Which pressure gives LaScAl2O6 (P4/mmm) a lattice parameter a of 3.676 Å, within 0.005 Å? Each run is a PBE calculation in VASP. Only the settings 0, 5, 10 and 20 GPa are open for runs.

Starting at 0 GPa, the result is 3.732 Å. Current value: too high. It is known that pressure usually shortens the lattice parameters. This points to 5 GPa as the next setting, and it gives 3.703 Å. From a linear estimate, the target lies at about 9.7 GPa. Running the nearest setting, 10 GPa: 3.676 Å. That is near enough to 3.676 Å, so the search ends after three runs.